At which biaxial strain in the (001) plane does the mean nearest-neighbour distance of Rb2PbO3 (Cmc2_1) reach 2.347 Å, within 0.002 Å? This is answered by calculations with PBE in Quantum ESPRESSO. The setting can take only the values -3, -2, -1 and 0 %, and each run uses one of these.

Starting at 0 %, the calculation gives 2.372 Å.

The value so far is too high. Since stretching a crystal usually moves its atoms apart, the next setting is -2 %, which gives 2.348 Å.

This meets the target of 2.347 Å within the tolerance. The search is complete.